This section searches 13 crystals of two elements for one with a refractive index of 1.930, within 0.060, calculating one candidate at a time with r2SCAN+D3(BJ)-ATM in the unnamed plane-wave code. For each candidate, earlier calculations provide the band gap:

```
candidate	band gap (eV)
NaCl (rock salt)	6.1
BP (zinc blende)	1.4
BSb (zinc blende)	0.8
MoS2 (P6_3/mmc)	1.1
MgS (wurtzite)	4.2
GeS2 (P4_2/nmc)	1.5
NaH (rock salt)	4.4
SrCl2 (fluorite)	6.0
LiCl (rock salt)	7.4
Y2O3 (R-3c)	5.1
HgO (P3_221)	1.7
GeO2 (Pbcn)	2.9
ZnCl2 (R-3m)	5.0
```

Guiding the choice is a trend seen in earlier results for crystals of two elements: a larger band gap mostly goes with a lower refractive index.

1. The search begins with GeO2, which gives 2.022.
2. Since the result is too high, the next candidate has a larger band gap. MgS, with 4.2 eV, gives 1.940.

This is the crystal that was looked for, and the search ends here.